# Tuning the volume per atom of WMoTe4 (P-6m2) by biaxial strain in the (0001) plane

The question is at which biaxial strain in the (0001) plane the volume per atom of WMoTe4 (P-6m2) equals 25.45 Å³, to within 0.09 Å³. It is answered by rev-vdW-DF2 calculations carried out in VASP 6.6.1. Runs are available only at the following settings: 0, +1.5, +3 and +4.5 %.

The initial calculation at +1.5 % yields 25.98 Å³. Because stretching a crystal usually gives it more volume, and the value obtained so far is too high, the search moves to 0 %. This run gives 25.41 Å³. This is within the tolerance, and the search ends. Interpolating between the calculated points, 25.45 Å³ corresponds to a setting of about +0.11 %.